Finding the strain along [010] under uniaxial stress that gives Ba3Cd2Sb4 (C2/m) a chosen volume per atom

Our aim is a volume per atom of 36.24 Å³ for Ba3Cd2Sb4 (C2/m), within 0.01 Å³, by choosing the strain along [010] under uniaxial stress. We find the right setting through PET-OMat-S calculations done with UPET. Keep in mind that runs are possible at -1, 0, +1 and +2 % and at no other settings.

A first run at 0 % gives a value of 36.07 Å³.

We know that stretching a crystal usually gives it more volume. With the current value too low, this points to +2 % as the next setting, and the run there gives 36.24 Å³.

With this, the target of 36.24 Å³ is met within the tolerance, and we stop.